The mean nearest-neighbour distance of Sr3HfTi2O9 (P4/mmm) depends on the pressure. Target: 2.094 Å, tolerance 0.001 Å. Each run is a PBEsol calculation in VASP 6.6.1. The calculations cover 0, 2.5, 5 and 7.5 GPa. No other settings are available.

First run, at 2.5 GPa: 2.111 Å.

The value so far is too high. Since pressure usually brings the atoms closer together, the next setting is 7.5 GPa. It gives 2.094 Å. This falls within the tolerance, and the search is done.